This entry searches for the pressure at which ScSb (rock salt) has a lattice parameter a of 5.73 Å, within 0.01 Å. All runs use PET-OMAD-S in UPET 0.3.1. Runs are available only at 0, 1.5, 3 and 4.5 GPa.

First run: 0 GPa, giving 5.80 Å. Current value: too high. It is known that pressure usually shortens the lattice parameters. That points to 1.5 GPa, which gives 5.76 Å. The last two runs, joined by a straight line, point to about 2.6 GPa. The closest available setting is 3 GPa, which gives 5.73 Å. This meets the target of 5.73 Å. No further runs.